The band gap was to come to 1.996 eV, within 0.100 eV, for one of 12 films with (100) faces. The candidates were calculated singly with r2SCAN in VASP 6.6.1. The table below lists the mean nearest-neighbour distance of each candidate, taken from earlier calculations.

| candidate | crystal structure | film | mean nearest-neighbour distance (Å) |
|---|---|---|---|
| KNi2Sb2P2(100) | Immm | 15.7 Å | 2.439 |
| NiRuSiGe(100) | P2_1 | 4.7 Å | 2.386 |
| SrCaTi2O6(100) | I-42m | 10.8 Å | 1.984 |
| In5Sb2As3(100) | I-4m2 | 6.7 Å | 2.702 |
| Cu3Ge(100) | Pmmn | 8.3 Å | 2.545 |
| Mg2Ge3O8(100) | C2/m | 14.6 Å | 1.886 |
| TiW3(100) | C2/m | 13.4 Å | 2.688 |
| ZrTiO4(100) | Pmma | 3.9 Å | 1.901 |
| RbO(100) | Immm | 8.3 Å | 2.125 |
| K2Au3(100) | Immm | 4.8 Å | 3.025 |
| BaCdSbF(100) | P4/nmm | 6.8 Å | 2.696 |
| ZrHf3Ti2N6(100) | C2/m | 9.4 Å | 2.135 |

For films with (100) faces, a larger mean nearest-neighbour distance had mostly gone with a smaller band gap in earlier results, and this was used to decide which candidate to try.

TiW3(100) came first and gave a band gap of 0.000 eV. Being too low, the result pointed to a smaller mean nearest-neighbour distance. ZrHf3Ti2N6(100) (2.135 Å) was calculated next and gave 0.000 eV. The value was below the target. A smaller mean nearest-neighbour distance was needed, and Mg2Ge3O8(100), at 1.886 Å, gave 3.945 eV. Drawing a straight line through the last two results gave a mean nearest-neighbour distance of about 2.009 Å. SrCaTi2O6(100), at 1.984 Å, was closest among those left and gave 2.979 eV. A linear estimate from the last two results pointed to a mean nearest-neighbour distance of about 2.084 Å. The nearest remaining candidate was RbO(100) (2.125 Å), which gave 1.451 eV. No untried candidate was found with a mean nearest-neighbour distance between 1.984 Å and 2.125 Å, the range in which the results and the search rule placed the wanted crystal. The nearest value recorded was 1.451 eV, for RbO(100). The search was closed at that point.